# Finding the pressure that gives SrWO4 (I4_1/a) the lattice parameter a we want

Our task is to find the pressure at which SrWO4 (I4_1/a) has a lattice parameter a of 5.32 Å, within 0.01 Å. We shall do this by running PBEsol calculations in GPAW 26.7.0. Runs are possible at 0, 2.5, 5, 7.5 and 10 GPa, and at no other settings in between or beyond these.

Starting at 0 GPa, we obtain 5.41 Å. So far the value is too high. Since pressure usually shortens the lattice parameters, the next setting to try is 2.5 GPa, which gives 5.36 Å. Fitting a straight line to the last two runs puts the target at about 4.5 GPa. Running at the nearest available setting, 5 GPa, we obtain 5.32 Å. That falls within the tolerance, and the search is complete.